# The density of Ba3HfTi2O9 (Pmm2) as a function of biaxial strain in the (001) plane

The question is which biaxial strain in the (001) plane gives Ba3HfTi2O9 (Pmm2) a density of 6.701 g/cm³, within 0.009 g/cm³. Runs at several settings with PBE in VASP 6.6.1 answer it. For reference, the available settings are -0.8, 0, +0.8 and +1.6 %, and no others.

At 0 %, the first calculation yields 6.650 g/cm³.
So far the result is too low, and stretching a crystal usually lowers its density. The search therefore continues with −0.8 %, and the value becomes 6.706 g/cm³.
That is close enough to the target of 6.701 g/cm³, and the search stops here.